## WSeS (P-6m2): steering its effective electron mass with the biaxial strain in the (0001) plane

For WSeS (P-6m2), the goal is an effective electron mass of 0.926 mₑ, with a tolerance of 0.010 mₑ. The setting to vary is the biaxial strain in the (0001) plane, and each run is a GFN1-xTB calculation in tblite. The available runs cover -2.4, -1.2, 0 and +1.2 % and nothing in between.

The search opens at 0 %, where the result is 0.824 mₑ.

The result lies below the target, and one run cannot tell whether to raise or lower the setting. A second run at +1.2 % probes this and gives 0.922 mₑ.

The value meets the target of 0.926 mₑ within the tolerance. The search is complete after two runs.